Our aim is a mean nearest-neighbour distance of 3.0822 Å for CaSe (rock salt), within 0.0060 Å. The setting to vary is the share of Ca replaced by Pb, and each run is a PBE calculation in GPAW. Runs can be done at 0, 50, 75 and 100 %, but not at any setting in between or beyond.

At 100 %, the first result is 3.1041 Å.

Starting at one end of the range gave a value above what we want. From here the search can only go one way, so we try 75 %. The result is 3.0785 Å.

That is close enough to the target of 3.0822 Å, so the search ends after two runs.